Our goal: tune the pressure until the lattice parameter c of TiSi2 (Fddd) comes to 8.4652 Å, to within 0.0050 Å. Each run is a PET-OMat-S calculation done in UPET. The list of possible settings is short: 0, 2.5, 5 and 7.5 GPa. Nothing outside that list can be run.

The first run is at 0 GPa, and it gives 8.5697 Å. The result is too high. It helps to recall that pressure usually shortens the lattice parameters. Following that, we try 5 GPa, which gives 8.4985 Å. If we draw a straight line through the last two points, it hits the target near 7.3 GPa. So we run at 7.5 GPa, the closest available setting, and get 8.4659 Å. That falls within the tolerance, so we are done.